Finding the share of C replaced by B that gives TiTa2NbC4 (P2/m) a chosen lattice parameter a

We want the lattice parameter a of TiTa2NbC4 (P2/m) to come to 5.439 Å, give or take 0.002 Å, by changing the share of C replaced by B. Each run is a calculation with PBEsol in VASP. Only the following settings are available for runs: 0, 6.25, 12.5 and 25 %.

We begin at 0 % and obtain 5.398 Å.

An initial calculation at the limit of the range gave a value below the target. Only settings in one direction are therefore left, and 12.5 % follows with 5.419 Å.

The linear estimate from the last two runs is about 24.4 %. The nearest setting we can use is 25 %, and it yields 5.439 Å.

This result is close enough to the target of 5.439 Å, and we stop here after three runs.